Finding the biaxial strain in the (111) plane that gives Li2Se (antifluorite) the wanted basal-plane lattice thermal conductivity at 300 K

For Li2Se (antifluorite), the basal-plane lattice thermal conductivity at 300 K should come to 9.6 W/(m K), within 0.3 W/(m K), and the task is to find the biaxial strain in the (111) plane that does this. Calculations are made with PBEsol in VASP. Runs are possible only at the following settings: -2, -1, +1 and +2 %.

Starting at -2 %, the calculation gives 13.2 W/(m K).

The starting point was the extreme setting, and the value it produced was too high. Because no setting lies further out, the remaining candidates are all on one side. Running +1 % gives 9.5 W/(m K).

That is close enough to the target of 9.6 W/(m K), and the search stops after two runs.

To reach exactly 9.6 W/(m K), the interpolation between runs suggests about +0.92 %.